Our aim is to find the biaxial strain in the (10-10) plane at which Si (P6_3/mmc) has a volume per atom of 19.46 Å³, within 0.09 Å³. To this end we carry out a series of r2SCAN calculations in VASP. Here the choice is limited: a run can be performed at -3, -1.5, 0, +1.5 and +3 %, and at no other setting.

The first run, at +3 %, gives 21.08 Å³.

We know that stretching a crystal usually gives it more volume. With the current value too high, this points us toward 0 %, and the run there gives 20.12 Å³.

The straight line through the two most recent runs crosses the target at about −2.1 %. Taking the closest available setting, −1.5 %, we find 19.65 Å³.

The last step went in the right direction but not far enough, so we move further on, to −3 %. It gives 19.20 Å³.

The target of 19.46 Å³ falls between the results for −3 % and −1.5 %, two adjacent settings, and neither is close enough to count. We therefore report the closer one, −1.5 %, with 19.65 Å³, and note that a linear estimate puts the target at about −2.1 %.